The aim is to find which of 10 crystals that contain titanium has a shear modulus of 37 GPa, within 3 GPa. The shear modulus is calculated with SevenNet-0+D3(BJ) in SevenNet, one candidate at a time.

From earlier calculations, the volume per atom is known for every candidate. The values are shown below.

| candidate | structure | volume per atom (Å³) |
|---|---|---|
| Mg2ZrTi3O10 | Cm | 12.024 |
| TiSiO4 | I4_1md | 9.131 |
| HfTiN2Cl2 | Pmm2 | 17.836 |
| Hf3TiS8 | P2/m | 20.603 |
| HfTiBr2N2 | P2_1/m | 19.328 |
| BaSrHfTiO6 | Pmmm | 13.367 |
| Ba3HfTi2O9 | Cmm2 | 13.636 |
| BaSrTiSnO6 | F-43m | 13.236 |
| Zr2TiVS8 | P-3m1 | 19.391 |
| TiSiN2O | Cc | 14.156 |

Among crystals that contain titanium, a larger volume per atom has mostly gone with a lower shear modulus in earlier results, and the search makes use of this.

1. For the first candidate, BaSrHfTiO6, the calculated shear modulus is 99 GPa.
2. This is too high, so the next candidate should have a larger volume per atom: HfTiBr2N2, with 19.328 Å³. It gives 25 GPa.
3. A straight line fitted to the previous two results reaches the target at a volume per atom of about 18.361 Å³. Of those not yet calculated, HfTiN2Cl2 (17.836 Å³) comes nearest and yields 26 GPa.
4. This is too low, so the next candidate should have a smaller volume per atom: TiSiN2O, with 14.156 Å³. It gives 39 GPa.

This is close enough to the target of 37 GPa, and the search among the crystals ends here.